The aim is to find the share of Sb replaced by As at which GaAlSb2 (Cm) has a bulk modulus of 61.14 GPa, to within 0.90 GPa. I use PET-OMAD-S in UPET. I can run calculations only at the following settings: 0, 25, 50, 75 and 100 %.

Run one, at 25 %: 52.29 GPa. The value is below the target. To find the direction, I run a second point at 50 %, which gives 55.79 GPa.

Right direction, but too short a step. I continue to 100 % and get 65.38 GPa. The linear estimate from the last two runs is about 78 %. I run the closest setting, 75 %, and get 61.36 GPa. It matches the target of 61.14 GPa within the tolerance. Search complete.